Which of the crystals of three elements has the wanted density?

We look for a crystal among 13 crystals of three elements whose density is 4.2 g/cm³, within 0.3 g/cm³. The density is calculated with r2SCAN, using the unnamed code, for one candidate after the other. We already have the mean atomic mass for all candidates, as listed below.

```
candidate              mean atomic mass (u)
InCuAg (Cm)                              95
MgHfSe3 (R-3)                            88
FeNiPt2 (P4/mmm)                        126
Cr2WP3 (P-6m2)                           63
Rb3W2Cl9 (P6_3/mmc)                      67
YIr2Si2 (I4/mmm)                        106
In2AuPd2 (P3m1)                         128
TiNbN2 (P4/mmm)                          42
LiLaO2 (P6_3/mmc)                        44
Ti3Zn2W (P4/mmm)                         76
DyNiSb (half-Heusler)                   114
La5As4P (Immm)                          103
ZrNbB4 (Pmmm)                            38
```

Among crystals of three elements, earlier results suggest that the density is mostly higher when the mean atomic mass is higher. The search makes use of this trend. A first calculation for DyNiSb gives 9.0 g/cm³. Too high. The next choice is Rb3W2Cl9, with a lower mean atomic mass of 67 u, and it yields 4.1 g/cm³. That is close enough to 4.2 g/cm³, and the search among the crystals is complete.